The aim is to find, among 10 films with (001) faces, one with an ionisation energy of 7.107 eV within 0.200 eV. Candidates are calculated one at a time with LDA in GPAW 26.7.0. Before these calculations, the structures were relaxed with PBEsol, which is not the method used here. From earlier calculations, the candidates have the following values of band gap.

```
candidate,crystal structure,film,band gap (eV)
SnO2(001),P4_2/mnm,8.0 Å,0.50
TiGe2O6(001),C2,11.6 Å,3.49
RhAsTe(001),P2_13,6.2 Å,0.30
Ta2O5(001),C2/c,13.4 Å,2.64
NaSb(001),P2_1/c,5.5 Å,1.15
PbTe(001),rock salt,9.7 Å,0.71
MgWO4(001),P2/c,9.9 Å,3.12
TiO2(001),rutile,5.9 Å,2.58
LiAlO2(001),P4_12_12,9.4 Å,3.80
Bi2Se3(001),Pnma,11.4 Å,1.04
```

Within films with (001) faces, earlier data show that crystals with a larger band gap mostly also have a higher ionisation energy. This is used to direct the search.

1. For the first candidate, RhAsTe(001), the ionisation energy is found to be 5.058 eV.
2. Since the result is too low, TiO2(001) is chosen next for its larger band gap of 2.58 eV. The result is 7.136 eV.

This matches the target of 7.107 eV within the tolerance, so the search is complete.